### The pressure at which TlBiSe2 (R-3m) reaches the wanted volume per atom

I looked for the pressure at which TlBiSe2 (R-3m) has a volume per atom of 27.162 Å³, within 0.200 Å³. The runs used MACE-MPA-0 in MACE 0.3.16. We can only run it at 0, 1.5, 3 and 6 GPa.

The starting point was 0 GPa, which gave 31.054 Å³. The value so far is too high. We know that pressure lowers the volume per atom. So I tried 3 GPa next. It gives 28.727 Å³. A straight line through the last two runs reaches the target at about 5.0 GPa. The nearest available setting is 6 GPa. It gave 27.219 Å³. This lies within the tolerance of the target. The search took three runs.